Maximum atomic spin moment across crystals that contain chromium and choice of a crystal with the wanted value

Calculations with r2SCAN (unnamed code) were run on one candidate after the other to find which of 13 crystals that contain chromium has a maximum atomic spin moment of 2.8 μB, with a tolerance of 0.1 μB.

The mean nearest-neighbour distance of each candidate, known from earlier calculations, is listed in the following table.

| candidate | mean nearest-neighbour distance (Å) |
|---|---|
| Cr2Pd3Pt3 (Fmmm) | 2.748 |
| Cr2S3 (R-3) | 2.391 |
| CrBiO3 (R3c) | 2.048 |
| ZrCrN2 (P-3m1) | 2.176 |
| ScCrO3 (R3c) | 1.992 |
| ZnCr2O4 (spinel) | 1.978 |
| NaCrSe2 (R-3m) | 2.666 |
| Na3CrI6 (P-31c) | 2.896 |
| ScCrFeCoO6 (R3) | 1.950 |
| CrHO2 (Pnma) | 1.390 |
| Sr2CrO4 (I4/mmm) | 2.087 |
| CrCdF6 (R-3) | 1.876 |
| V2CrRh5 (Amm2) | 2.625 |

Among crystals that contain chromium, a larger mean nearest-neighbour distance has mostly gone with a larger maximum atomic spin moment in earlier results, and the choice of candidates follows this trend.

First in line is Na3CrI6, yielding 3.1 μB. As the value is above the target, NaCrSe2 is chosen next for its smaller mean nearest-neighbour distance of 2.666 Å, and it gives 3.0 μB. Next, ZrCrN2 is chosen, since its mean nearest-neighbour distance of 2.176 Å lies nearest to 2.206 Å, where a straight line through the last two results meets the target. It gives 2.3 μB. Joining the last two results by a straight line gives an estimated mean nearest-neighbour distance of about 2.526 Å, and V2CrRh5, with 2.625 Å, is the closest candidate left. Its result is 2.8 μB. The search thus ends with this crystal, which meets the target within the tolerance.